# Which pressure brings TiO2 (anatase) to the set volume per atom

For TiO2 (anatase), the pressure is varied until the volume per atom is 10.22 Å³ within 0.08 Å³. Each run is an LDA calculation in the unnamed plane-wave code. Runs are possible only at -2, -1, 0, 0.9, 2.1, 4.5, 9, 15, 22.5 and 30 GPa.

First run at 0 GPa gives 11.02 Å³. Next run: 2.1 GPa, chosen because the value is too high and pressure lowers the volume per atom. It gives 10.90 Å³. Drawing a straight line through the last two results puts the target near 14.00 GPa. Next run at 15 GPa, the nearest available, gives 10.23 Å³. The search ends with this run, as the result lies within the tolerance.